The aim was to find the share of P replaced by As at which the lattice parameter a of CdGeP2 (I-42d) reached 5.81 Å, within 0.01 Å. This was answered with r2SCAN calculations in the unnamed code. The set of settings was fixed in advance at 0, 25, 50, 75 and 100 %, so runs could be made at these values only.

A first run at 0 % gave 5.76 Å.
With the first run already at the end of the available settings and its result too low, only one side was left to search. The run at 50 % followed and gave 5.86 Å.
From the last two runs, a linear estimate pointed to about 25 %. At 25 %, the nearest setting available, the result was 5.81 Å.
The result fell within the tolerance, and no further runs were needed.